This entry seeks the biaxial strain in the (001) plane at which Sr3Ru2O7 (I4/mmm) has a net spin moment per atom of 0.11 μB. A deviation of 0.01 μB is accepted. The runs use PBEsol in VASP. Each run must use one of the settings -2.4, -1.6, -0.8 and 0 %.

A first calculation at 0 % yields 0.29 μB. The first setting tried was the outermost one available. The value it produced was too high. Only one direction is left open. The next run uses −0.8 % and returns 0.17 μB. The last step fell short. Going on to −1.6 % gives 0.14 μB. A straight line through the last two runs reaches the target at about −2.40 %. The nearest available setting is −2.4 %. It gives 0.11 μB. This value counts as a match for the target of 0.11 μB. The search ends here.